### Screening of crystals that contain selenium by maximum zone-centre phonon frequency without LO shift

A crystal with a maximum zone-centre phonon frequency without LO shift of 302.83 cm⁻¹, to within 5.00 cm⁻¹, is to be found among 11 crystals that contain selenium. Each candidate is calculated in turn with PBEsol in VASP 6.6.1.

The candidates are listed below together with their known mean atomic mass.

```json
[
  {"candidate": "AlCuSe2", "structure": "R-3m", "mean atomic mass (u)": 62},
  {"candidate": "RbLaSe2", "structure": "R-3m", "mean atomic mass (u)": 96},
  {"candidate": "Na2Zn2SiSe", "structure": "P4mm", "mean atomic mass (u)": 47},
  {"candidate": "Pb4TeSe2S", "structure": "P4/mmm", "mean atomic mass (u)": 143},
  {"candidate": "MgCdSe2", "structure": "I-42d", "mean atomic mass (u)": 74},
  {"candidate": "Zn4TeSe3", "structure": "R3m", "mean atomic mass (u)": 78},
  {"candidate": "ZnSnSe2", "structure": "P4/mmm", "mean atomic mass (u)": 86},
  {"candidate": "TlCd2AgSe4", "structure": "I-42m", "mean atomic mass (u)": 107},
  {"candidate": "MnCdTeSe", "structure": "R3m", "mean atomic mass (u)": 93},
  {"candidate": "Zn5Se4S", "structure": "I-4m2", "mean atomic mass (u)": 67},
  {"candidate": "MgZnTeSe", "structure": "P3m1", "mean atomic mass (u)": 74}
]
```

Among crystals that contain selenium, a higher mean atomic mass has mostly been found together with a lower maximum zone-centre phonon frequency without LO shift in earlier results, and the selection was guided accordingly.

The first candidate is Pb4TeSe2S, and its maximum zone-centre phonon frequency without LO shift comes out as 183.13 cm⁻¹. Since the value is too low, a candidate with a lower mean atomic mass is chosen. RbLaSe2 (96 u) gives 163.61 cm⁻¹. For RbLaSe2, the value moves away from the target, which shows that the mean atomic mass is not the only factor. The search is continued nonetheless. With the result too low, Na2Zn2SiSe is taken next, as its mean atomic mass of 47 u is lower. It gives 299.30 cm⁻¹. The target 302.83 cm⁻¹ is thereby met, so this crystal was taken as the one looked for.